### Finding the share of Mg replaced by Cd that gives Mg3As2 (Pn-3m) a target volume per atom

The goal is the share of Mg replaced by Cd that brings the volume per atom of Mg3As2 (Pn-3m) to 27.03 Å³, within 0.10 Å³. We calculate with PBE in the unnamed plane-wave code. Runs exist only at the following settings: 0, 16.7, 50, 83.3 and 100 %.

The search begins at 83.3 %, which gives 26.44 Å³. That is too low, and one run does not show which way to go, so a second run follows at 100 %. It gives 26.98 Å³. That matches the target of 27.03 Å³ within the tolerance, and the search ends after two runs.